This section seeks, among 9 antimony-doped crystals, one whose substitution energy is 1.59 eV within 0.10 eV. Each candidate is calculated in turn with r2SCAN in VASP. For each candidate, the distance to the site's neighbours is already known from earlier calculations and is given in the following table.

| candidate | crystal structure | defect | mean distance to neighbours (Å) |
|---|---|---|---|
| Cs2TeI6 | Fm-3m | Sb-doped, cell of 36 atoms | 2.95 |
| In6As5P | P3m1 | Sb-doped, cell of 48 atoms | 2.76 |
| NbO | Pm-3m | Sb-doped, cell of 24 atoms | 2.26 |
| NiPdSi | P-62m | Sb-doped, cell of 27 atoms | 2.50 |
| Ni3Si | Cu3Au type | Sb-doped, cell of 32 atoms | 2.55 |
| Ge3Sn3TeSe5 | P3m1 | Sb-doped, cell of 36 atoms | 3.10 |
| NbSiC2 | P3m1 | Sb-doped, cell of 32 atoms | 2.13 |
| ZnSiAs2 | I-42d | Sb-doped, cell of 32 atoms | 2.67 |
| ZnCd2HgTe4 | P3m1 | Sb-doped, cell of 32 atoms | 2.70 |

Earlier results for antimony-doped crystals show that those with a larger distance to the site's neighbours mostly have a lower substitution energy. This guides the choice among the candidates. For Sb-doped NiPdSi, the first candidate, the substitution energy comes out as 1.90 eV. To bring the value down, the next candidate is Sb-doped Ni3Si, whose distance to the site's neighbours is larger at 2.55 Å. The result is 1.59 eV. This crystal is therefore the one that was sought.